### A screen of crystals of two elements for a desired Debye temperature

Calculations with optB88-vdW in CP2K 2026.2 are used to search 15 crystals of two elements for one whose Debye temperature comes to 176.0 K, allowing a deviation of 20.0 K, with one candidate calculated at a time.

Earlier calculations have already provided the volume per atom for every candidate, and these values are collected below.

<table>
<tr><th>candidate</th><th>structure</th><th>volume per atom (Å³)</th></tr>
<tr><td>WMo</td><td>CsCl type</td><td>15.920</td></tr>
<tr><td>YH2</td><td>fluorite</td><td>11.511</td></tr>
<tr><td>RuSi</td><td>CsCl type</td><td>12.851</td></tr>
<tr><td>GaN</td><td>zinc blende</td><td>11.905</td></tr>
<tr><td>PbSe</td><td>rock salt</td><td>31.000</td></tr>
<tr><td>TaAs</td><td>WC type</td><td>17.797</td></tr>
<tr><td>SrCa3</td><td>Cu3Au type</td><td>44.590</td></tr>
<tr><td>HfC</td><td>rock salt</td><td>12.506</td></tr>
<tr><td>CoSi2</td><td>fluorite</td><td>12.937</td></tr>
<tr><td>RuSe2</td><td>Pa-3</td><td>18.490</td></tr>
<tr><td>ZrZn</td><td>CsCl type</td><td>18.732</td></tr>
<tr><td>SiC</td><td>zinc blende</td><td>10.483</td></tr>
<tr><td>YS</td><td>rock salt</td><td>20.940</td></tr>
<tr><td>TaN</td><td>rock salt</td><td>10.666</td></tr>
<tr><td>TaP</td><td>WC type</td><td>16.043</td></tr>
</table>

Earlier results for crystals of two elements show that those with a larger volume per atom mostly have a lower Debye temperature, and this trend guides the choice of candidates.

For the first candidate, WMo, the result is 398.4 K.

Since this is too high, a crystal with a larger volume per atom is taken next: YS, with a volume per atom of 20.940 Å³, which gives 373.1 K.

Because the value exceeds the target, PbSe is tried next, since its volume per atom of 31.000 Å³ is larger. It returns 197.3 K.

The result lies above the target, so the next candidate should have a larger volume per atom. This is SrCa3, whose volume per atom is 44.590 Å³, and it yields 178.2 K.

This crystal is therefore the one that was sought, and the search ends here.